Target: a density of states near the Fermi level of 0.60 states/eV per atom for HfTiC (Cmmm), within 0.01 states/eV per atom, reached by adjusting the thickness of a film with (010) faces. Each run is an r2SCAN calculation in VASP. Runs can be performed at the following settings only: 3.8, 7.6, 11.5 and 15.3 Å.

The first run is made at 11.5 Å. Result: 0.62 states/eV per atom. Too high. Since one run does not show which way to go, 3.8 Å is tried next and gives 1.10 states/eV per atom. The step went the wrong way, so 15.3 Å, on the other side, is tried next. It gives 0.60 states/eV per atom. With this, the target of 0.60 states/eV per atom is matched within the tolerance. The search ends here.